Identifying crystals of two elements with a target effective hole mass

Which of 12 crystals of two elements has an effective hole mass of 0.570 mₑ, within 0.030 mₑ? To answer this, the effective hole mass is calculated candidate by candidate at the PBE level using VASP 6.6.1.

The table below gives the minimum direct gap of each candidate, taken from previous calculations.

| candidate | minimum direct gap (eV) |
|---|---|
| SnC (wurtzite) | 0.797 |
| GaN (wurtzite) | 1.711 |
| NaBr (CsCl type) | 3.468 |
| SiC11 (Cm) | 2.474 |
| Si9Sn (I-4) | 1.197 |
| RuS2 (Pa-3) | 0.833 |
| Si5Sn3 (P-43m) | 0.649 |
| GeO2 (P6_322) | 3.195 |
| AgBr (zinc blende) | 1.126 |
| SrTe (rock salt) | 2.488 |
| AgBr (rock salt) | 2.441 |
| CsI (CsCl type) | 3.766 |

Earlier results for crystals of two elements indicate that those with a larger minimum direct gap mostly also have a larger effective hole mass, and this trend guides the choice of candidates.

The search starts with CsI, yielding 1.049 mₑ. Since the result lies above the target, the next candidate should have a smaller minimum direct gap. The choice is GeO2 (3.195 eV), giving 2.507 mₑ. For GeO2, the value departed from the target rather than approaching it, which shows that the minimum direct gap is not the sole factor. Further candidates are considered. Since the result lies above the target, the next candidate should have a smaller minimum direct gap. The choice is SnC (0.797 eV), giving 0.213 mₑ. A linear estimate from the last two results suggests that the target corresponds to a minimum direct gap near 1.170 eV. The nearest remaining candidate is Si9Sn, with 1.197 eV, which yields 0.209 mₑ. The result for Si9Sn moved away from the target, contrary to the rule of thumb, indicating that the minimum direct gap alone does not determine the outcome. The search therefore continues. With the value too low, a larger minimum direct gap is sought, and GaN (1.711 eV) is selected. It returns 0.381 mₑ. A straight line through the last two results places the target at a minimum direct gap of about 2.276 eV. Of the remaining candidates, AgBr (rock salt) (2.441 eV) comes closest and gives 0.581 mₑ. With 0.581 mₑ, AgBr (rock salt) satisfies the target of 0.570 mₑ after six runs.